### Finding a crystal with a target density among crystals of two elements

Among 12 crystals of two elements, which has a density of 2.371 g/cm³, within 0.200 g/cm³? To find out, we calculated the density of one candidate at a time with PBE+D3(BJ) in the unnamed plane-wave code.

The table below lists the mean atomic mass of each candidate, which is already known.

| candidate | mean atomic mass (u) |
|---|---|
| InSe (C2/m) | 97 |
| BN (Imm2) | 12 |
| Na2S (P-3m1) | 26 |
| CS3 (Im-3m) | 27 |
| TiAl (WC type) | 37 |
| KS8 (Pmmm) | 33 |
| WS2 (P2_1) | 83 |
| SnH3 (ReO3 type) | 30 |
| SnSe (zinc blende) | 99 |
| MoTe2 (2H-MoS2 type) | 117 |
| Ti2O (CdI2 type) | 37 |
| NaH (CsCl type) | 12 |

Among crystals of two elements, a higher mean atomic mass mostly goes with a higher density, according to earlier results. This guides which candidate to try next. The search begins with Ti2O. Its density is 5.206 g/cm³. This is too high, so the next candidate should have a lower mean atomic mass. We chose BN, with a mean atomic mass of 12 u, which gives 2.269 g/cm³. With this result, the crystal is identified after two runs.